**Selecting a crystal by minimum direct gap from crystals that contain sulfur**

Among 11 crystals that contain sulfur, one with a minimum direct gap of 2.25 eV, within 0.08 eV, was sought by calculating candidates in sequence with ABINIT 10.8.3 and AM05. Before these calculations, I relaxed the crystal structures with PBE.

The following table gives the known mean atomic mass for every candidate.

```
candidate	mean atomic mass (u)
Li5CuSO2 (P4/mmm)	18
Pb2TeS (P3m1)	144
Pb2SeS (P4/mmm)	131
Zn6Te2SeS3 (P3m1)	69
CaHfSO2 (P4/mmm)	57
MgZn3S4 (Pmm2)	44
Mg2ZnTe2S (P3m1)	67
Pb6Se5S (C2/m)	139
Mg2TeS (P3m1)	52
MgHgS2 (P3m1)	72
Pb2SeS (R3m)	131
```

The choice was guided by earlier results for crystals that contain sulfur, in which a higher mean atomic mass mostly came with a smaller minimum direct gap.

A first calculation for Zn6Te2SeS3 gave 0.18 eV. To bring the value up, I chose Li5CuSO2, whose mean atomic mass is lower at 18 u. Its result was 2.35 eV. This is too high, so I turned to a crystal with a higher mean atomic mass: MgZn3S4, whose mean atomic mass is 44 u. It gave 2.23 eV. That places the crystal within the tolerance, and the search among the candidates ended there.